I used LDA in GPAW 26.7.0 to find which of 11 crystals of space group Immm reaches a minimum direct gap of 2.0 eV. The tolerance was 0.1 eV, and each run covered one candidate. The structures were not relaxed with the method used here. That step was done with PBEsol. For all candidates, the mean atomic mass is known beforehand:

| candidate | mean atomic mass (u) |
|---|---|
| Pb3SeS2 | 127.4 |
| Si3SnO8 | 27.6 |
| Pb3TeSe2 | 151.2 |
| Sc2InN3 | 41.1 |
| Hf2TeN2 | 102.5 |
| MgPb2Se2S | 104.8 |
| Si3GeO8 | 23.7 |
| Ca2MgS3 | 33.4 |
| Hf2GeSnO8 | 56.4 |
| Hf2SeN2 | 92.8 |
| Hf3TiO8 | 59.3 |

The choice was guided by earlier results for crystals of space group Immm. In those, a higher mean atomic mass mostly came with a smaller minimum direct gap.

The first candidate is Ca2MgS3. Its minimum direct gap comes out as 3.1 eV. That is too high. So the next candidate has a higher mean atomic mass: Hf3TiO8, at 59.3 u. It gives 2.6 eV. Joining the last two results with a straight line, the target falls at a mean atomic mass of about 90.4 u. Of the remaining crystals, Hf2SeN2 is closest, at 92.8 u. It gives 1.8 eV. I stopped the search after three runs without a match. We were aiming for 2.0 eV. The results and the search rule put the wanted mean atomic mass between 59.3 u and 92.8 u. No candidate left untried has a mean atomic mass in that window. The closest was Hf2SeN2, with 1.8 eV.